**Finding a wanted volume per atom among crystals of space group P-4m2**

Target: a volume per atom of 10.9 Å³, within 0.8 Å³. The candidates are 14 crystals of space group P-4m2. Their volume per atom is calculated one by one with PBE in VASP. For all candidates, the mean atomic mass is known in advance. The values follow.

```
candidate   mean atomic mass (u)
MgMnSe2                       59
Zr2Al3In3                     76
HfPbO4                        75
Hf3TiO8                       59
Mn3SnC                        59
TiAlSb2                       80
ZnHgTeS                      106
Sr3Mg2Zr3                     73
Mn3NiN                        48
LiHgSnSb2                    114
GaBP2                         36
Y2AlInN4                      47
MnFe3CoPd3                    75
SnGeSiC                       58
```

Among crystals of space group P-4m2, a higher mean atomic mass mostly goes with a larger volume per atom. Earlier results show this. The choice of candidate follows from it.

1. First candidate: Zr2Al3In3. The calculation gives 20.1 Å³.
2. This lies above the target. The search moves to a lower mean atomic mass. The candidate is Mn3NiN (48 u), and it gives 11.1 Å³.

The match is found. The search ends here, after two runs.